Tuning the strain normal to the plane of SrZnPt (Ima2) by biaxial strain in the (001) plane

We want the biaxial strain in the (001) plane at which SrZnPt (Ima2) has a strain normal to the plane of 1.70 %, to within 0.20 %. The runs below use SevenNet-l3i5 in SevenNet 0.13.0. For this question, the choice is limited to -1.6, -0.8, +0.8 and +1.6 %, since those are the only settings at which runs are possible.

At +1.6 %, the result is −1.51 %. The current value is too low, and a crystal that is stretched in a plane usually gets thinner across it. This points to −0.8 % as the next setting. The run gives 0.88 %. Drawing a straight line through the last two results, the target falls at about −1.62 %. The nearest setting we can use is −1.6 %. It gives 1.82 %. That result is close enough to the target, and the search ends.